Searching crystals that contain silicon for a target minimum direct gap

Which of 14 crystals that contain silicon has a minimum direct gap of 6.4 eV, within 0.2 eV? The minimum direct gap is calculated with MS2 in GPAW 26.7.0 for one candidate at a time. Prior to the calculations, PBE was used to relax the crystal structures. Listed below is the mean atomic mass of every candidate, which is known in advance.

| candidate | structure | mean atomic mass (u) |
|---|---|---|
| FeSi | P2_13 | 42 |
| SnSiO4 | Cmmm | 35 |
| SiGe | P-3m1 | 50 |
| CaSc2Si2 | P4mm | 37 |
| SiGe | wurtzite | 50 |
| SiGe | zinc blende | 50 |
| SiO2 | P3_121 | 20 |
| Si5Ge6Sn | P3m1 | 58 |
| GeSiC2 | R3m | 31 |
| SiSnC2 | P-4m2 | 43 |
| GeSiC2 | P-4m2 | 31 |
| ZrHfSi2O8 | I-4 | 38 |
| SnSiO4 | C2 | 35 |
| Si2Ge | C2/m | 43 |

For crystals that contain silicon, earlier results indicate that the minimum direct gap is mostly smaller where the mean atomic mass is higher. The search uses this as a guide.

1. The first candidate is GeSiC2 (P-4m2), and its minimum direct gap comes out as 2.1 eV.
2. The value falls short, so the choice falls on a lower mean atomic mass: SiO2 (20 u) yields 6.4 eV.

The crystal thus meets the target within the tolerance, and the search ended.